At which biaxial strain in the (001) plane does the density of states near the Fermi level of Sr2HfRuO6 (P4/mbm) reach 0.332 states/eV per atom, within 0.004 states/eV per atom? We answered this with calculations using r2SCAN in VASP. The available runs are restricted to -2, -1, 0, +1 and +2 %, and intermediate settings were not computed.

Starting at 0 %, we obtain 0.372 states/eV per atom.

Since the value is too high and one run cannot tell which way to go, we checked -2 % as well and found 0.334 states/eV per atom.

With this the target of 0.332 states/eV per atom is met within the tolerance, and the search is complete.